I searched 10 crystals of space group R3m that contain sulfur for a minimum optical phonon frequency of 72.6 cm⁻¹ within 2.0 cm⁻¹. The minimum optical phonon frequency of each candidate was computed individually with PBEsol in the unnamed plane-wave code.

For each candidate, the bulk modulus was already available from earlier calculations. These values are as follows.

| candidate | bulk modulus (GPa) |
|---|---|
| PtSn3SeS7 | 41.92 |
| Cd5TeSeS3 | 53.61 |
| Hg5TeSeS3 | 52.78 |
| CuGePS | 88.40 |
| In4CdSb4S | 43.81 |
| Zn3HgSeS3 | 70.20 |
| Zn5TeSeS3 | 67.48 |
| ZnHgSeS | 62.38 |
| Ga4CdBi4S | 43.63 |
| Al2CS | 97.50 |

In earlier results for crystals of space group R3m that contain sulfur, those with a higher bulk modulus mostly had a higher minimum optical phonon frequency. I relied on this when choosing the next candidate. I began with PtSn3SeS7, which gave 62.5 cm⁻¹. With the result too low, a higher bulk modulus was called for, and Ga4CdBi4S (43.63 GPa) came next, giving 21.6 cm⁻¹. With Ga4CdBi4S, the value moved away from the target instead of toward it, so the bulk modulus cannot be the only factor. To bring the value up, I chose Zn3HgSeS3, whose bulk modulus is higher at 70.20 GPa. Its result was 44.5 cm⁻¹. This is too low, so I turned to a crystal with a higher bulk modulus: CuGePS, whose bulk modulus is 88.40 GPa. It gave 71.9 cm⁻¹. That places the crystal within the tolerance, and the search among the candidates ended there.